### Screening crystals that contain selenium for a chosen band gap

Target: a band gap of 1.40 eV (tolerance 0.06 eV) among 10 crystals that contain selenium. I run revPBE in FLEUR MaX-R8.1 on one candidate after another. I did not relax the structures with the method used for these numbers. They were relaxed with PBE first.

The candidates with their known mean atomic mass:

```
candidate,structure,mean atomic mass (u)
EuTlSeS,R3m,116.8
ZnHgSeS,P3m1,94.3
MnSe,I-4m2,67.0
ZnSe,zinc blende,72.2
Sc2GeTe3Se,Imm2,89.2
YTlSeS,R3m,101.1
Mg2Cd2Te3Se,Amm2,91.9
Zn4Se3S,P-43m,66.3
YbTlSeS,R3m,122.1
CaSe,rock salt,59.5
```

Earlier results for crystals that contain selenium show that those with a higher mean atomic mass mostly have a smaller band gap. I use this to choose the next candidate. First candidate: ZnSe. Its band gap comes out as 1.28 eV. Too low, so next a crystal with a lower mean atomic mass: MnSe, at 67.0 u. It gives 1.41 eV. It matches 1.40 eV within the tolerance, so this is the crystal I wanted.